The question is at which biaxial strain in the (001) plane the maximum zone-centre phonon frequency without LO shift of V2O5 (P2_1/m) reaches 1038.1 cm⁻¹, within 0.7 cm⁻¹. I answered it with rVV10 calculations in the unnamed code. Calculations can only be done at -2.4, -1.2, 0, +1.2 and +2.4 %.

A first calculation at -2.4 % returns 1050.7 cm⁻¹. The opening run was at the limit of the settings and gave too high a value. All other settings are therefore on the same side, and -1.2 % came next. It returned 1048.1 cm⁻¹. A straight line through the last two runs reaches the target at about +3.4 %. The nearest available setting is +2.4 %, which gives 1037.7 cm⁻¹. That meets the target within the tolerance, and the search ends there.